# Uniaxial stress of SiO2 (rutile) as a function of strain along [100] under uniaxial stress

For SiO2 (rutile), the strain along [100] under uniaxial stress is sought at which the uniaxial stress equals 5.00 GPa, within 1.00 GPa. Calculations with PBEsol, carried out in VASP, provide the answer. Only the settings -3, -1.5, +1.5 and +3 % are accessible to calculation.

The search begins at −1.5 %, where the value obtained is −4.78 GPa. The value obtained so far is too low. Since more stretching needs more tensile stress, the next run is made at +1.5 %, which gives 4.69 GPa. The result is thus close enough to the target, and the search is complete after two runs.